**Minimum direct gap as a selection criterion for crystals that contain gallium**

Which of 11 crystals that contain gallium has a minimum direct gap of 4.0 eV, within 0.1 eV? The minimum direct gap is calculated with PBE+D3 in CP2K 2026.2, one candidate at a time. The crystal structures were relaxed beforehand with PBEsol.

The mean atomic mass of each candidate is already known and listed below.

| candidate | structure | mean atomic mass (u) |
|---|---|---|
| AlGaS3 | Cm | 38.58 |
| AlGa7P8 | P-4m2 | 47.68 |
| AlGaInAs3 | Imm2 | 72.72 |
| AlGa2N3 | P3m1 | 34.74 |
| AlGaIn2O6 | P-6m2 | 42.23 |
| AlGa4N5 | R3m | 37.59 |
| Al2Ga2B3As7 | I-4m2 | 53.59 |
| GaIn3As2P2 | Cm | 78.25 |
| AlGaB2N4 | Cm | 21.79 |
| GaInO3 | R-3 | 46.51 |
| AlGa4As5 | Imm2 | 68.05 |

For crystals that contain gallium, earlier results suggest that a higher mean atomic mass usually comes with a smaller minimum direct gap, so the choice follows that trend. We start with AlGa4As5, which gives 0.6 eV. A candidate with a lower mean atomic mass should bring the value up. The next one is AlGaB2N4, whose mean atomic mass is 21.79 u, and it gives 4.0 eV. The search ends here after two runs: this crystal meets the target.